Finding the strain along [100] under uniaxial stress that gives Ta3NbC4 (I4/mmm) the wanted volume per atom

The question for Ta3NbC4 (I4/mmm) is at which strain along [100] under uniaxial stress its volume per atom reaches 10.95 Å³, within 0.01 Å³. I am answering it with PET-MAD-S 1.6 calculations in UPET. For this question I am limited to the settings -2.25, -1.5, -0.75 and 0 %, and I cannot place runs between them.

I started at 0 %, which gives 11.15 Å³. The value so far was too high. Since stretching a crystal usually gives it more volume, I moved to -0.75 %, on the side this points to, and obtained 11.08 Å³.

A straight line through the last two runs reaches the target at about -2.14 %. The nearest available setting is -2.25 %, which gives 10.95 Å³. Since this is within the tolerance, no further runs were needed.